The question is at which biaxial strain in the (0001) plane the maximum zone-centre phonon frequency without LO shift of GaIn2SbAs2 (P-3m1) comes to 127 cm⁻¹ to within 1 cm⁻¹. It is answered by calculations with MACE-MPA-0 in MACE. The protocol allows calculations at -2.4, -1.6, -0.8 and 0 % and at no intermediate or further settings.

Run 1, at 0 %, gives 124 cm⁻¹. Since the result at the extreme setting was already too low, the search continues on the one remaining side with -0.8 %, which gives 127 cm⁻¹. This is within the tolerance, and the search ends.